Selecting among crystals of space group Amm2 a crystal with a chosen formation energy

Our question is which of 11 crystals of space group Amm2 has a formation energy equal to −0.5878 eV/atom, within a tolerance of 0.1000 eV/atom. We answer it by calculating one candidate at a time, with MACE-MPA-0 in MACE. Before we begin, it is helpful to see the mean nearest-neighbour distance of each candidate. The values in the table come from earlier calculations.

| candidate | mean nearest-neighbour distance (Å) |
|---|---|
| Al5Ni | 2.64 |
| Sr2ScTaO6 | 2.13 |
| FeCo2Mo3B3 | 2.22 |
| Li4Fe3MoP4 | 2.37 |
| ZrHfCo4SiGe3 | 2.39 |
| Zn3AlPt3Sn | 2.61 |
| Hf3NbN2 | 2.21 |
| Ga2CoAg | 2.49 |
| ZrNbZn2 | 2.68 |
| SrNb6O16 | 2.00 |
| Ta2Mo2Si5Ge3 | 2.65 |

To choose among the candidates, we can draw on earlier results for crystals of space group Amm2. In these, crystals with a larger mean nearest-neighbour distance mostly have a higher formation energy.

A first calculation is made for Hf3NbN2. The result is −1.2053 eV/atom.

The result lies below the target. We therefore turn to Li4Fe3MoP4, which has a larger mean nearest-neighbour distance of 2.37 Å, and obtain −0.5988 eV/atom.

This is the crystal we were looking for, and the search ends here after two runs.